To find a crystal among 12 crystals that contain aluminium whose minimum direct gap is 1.865 eV, within 0.100 eV, we run r2SCAN calculations in VASP for one candidate at a time. These calculations start from structures previously relaxed with PBE.

Below we list the mean atomic mass of all candidates, which is already known.

\begin{tabular}{lrr}
\hline
candidate & structure & mean atomic mass (u) \\
\hline
Al3GaO6 & R-3 & 24.7 \\
Al3Ga2As3P2 & Imm2 & 50.7 \\
AlInBN3 & P3m1 & 32.4 \\
ZnAl2O4 & spinel & 26.2 \\
RbAlO2 & Fd-3m & 36.1 \\
La2ScAlO6 & P-6m2 & 44.6 \\
Y2ScAlO6 & Cm & 34.6 \\
Al2Ga3P5 & R3m & 41.8 \\
Al5SbAs3P3 & Cm & 47.9 \\
AlGa2P3 & P6\_3mc & 43.2 \\
LuYAl2O6 & P4/mmm & 41.4 \\
LuYAl2O6 & I-42m & 41.4 \\
\hline
\end{tabular}

Since earlier results for crystals that contain aluminium show that a higher mean atomic mass mostly goes with a smaller minimum direct gap, this trend serves as a guide in the search.

The first candidate is Al3GaO6, and its minimum direct gap comes out as 5.493 eV. This is too high, so we turn to a crystal with a higher mean atomic mass: AlGa2P3, with 43.2 u. It gives 1.926 eV. This is the crystal we wanted, and the search ended after two runs.